# Picking from crystals that contain gallium the crystal closest to a target minimum direct gap

Which of these 11 crystals that contain gallium has a minimum direct gap of 1.06 eV, within 0.10 eV? We find out by calculating one candidate after another with WC in FLEUR MaX-R8.1. Structure relaxation was done separately, with PBEsol. The table lists the known mean atomic mass of each candidate.

```
candidate   structure  mean atomic mass (u)
Ga2HgSe4          I-4                 93.70
NaGaS2         I4/mcm                 39.21
Ga2Cu2SeS3         C2                 55.21
Al2GaInP4         R3m                 45.30
Ga3InAsP3        P3m1                 61.48
Al2GaInN4       P-42m                 36.82
LuAlGa2O6          R3                 43.74
GaAgO2       P6_3/mmc                 52.40
AlGa2Ag3O6       C2/m                 48.84
GaAlN2          P-4m2                 31.18
AlGa3O6            R3                 33.21
```

For crystals that contain gallium, earlier results point one way: a higher mean atomic mass mostly comes with a smaller minimum direct gap. The choice of candidate follows this.

1. We start with AlGa3O6, which gives 3.47 eV.
2. Above target. Next is Ga3InAsP3, with a higher mean atomic mass of 61.48 u. Result: 0.62 eV.
3. Join the last two results with a straight line and the target falls at a mean atomic mass near 57.12 u. We take Ga2Cu2SeS3, with 55.21 u, and get 0.51 eV.
4. The rule of thumb fails for Ga2Cu2SeS3: its result moves away from the target. The mean atomic mass is not the whole story, and we keep going. Since that is too low, we pick a crystal with a lower mean atomic mass, namely Al2GaInP4 at 45.30 u. It gives 1.20 eV.
5. The last two results, on a straight line, point to a mean atomic mass of about 47.31 u. AlGa2Ag3O6 is closest with 48.84 u and gives 1.12 eV.

That fits, so the search stops with this crystal after five runs.